## The thickness of a film with (111) faces at which Fe (bcc) reaches a given net spin moment per atom

To find the thickness of a film with (111) faces at which Fe (bcc) has a net spin moment per atom of 2.408 μB (within 0.020 μB), calculations were run with PBEsol using GPAW 26.7.0. The settings covered by the runs are 4, 5.6, 7.2 and 8.9 Å. No other settings can be checked with this data.

The search starts at 7.2 Å, where the result is 2.361 μB. The value is below the target, and a single run does not show the direction to take. A second run at 8.9 Å gives 2.298 μB. That moved away from the target. The search therefore turns to 5.6 Å, on the other side, which gives 2.404 μB. This meets the target of 2.408 μB within the tolerance. The search took three runs in total.